Search over thickness of a film with (11-20) faces for a target electron affinity of ZrZnN2 (P3m1)

This section finds the thickness of a film with (11-20) faces giving ZrZnN2 (P3m1) an electron affinity of 1.74 eV, within 0.02 eV, using HISS calculations in the unnamed plane-wave code. Before the property calculations, each structure was relaxed with HSE06. The permitted settings are 4.9, 6.5, 8.2 and 9.8 Å. No other values can be requested.

The first run, at 8.2 Å, gives 1.50 eV. Below target, direction unknown. Next run at 4.9 Å: 1.74 eV. The result matches 1.74 eV within the tolerance. The search ends after two runs.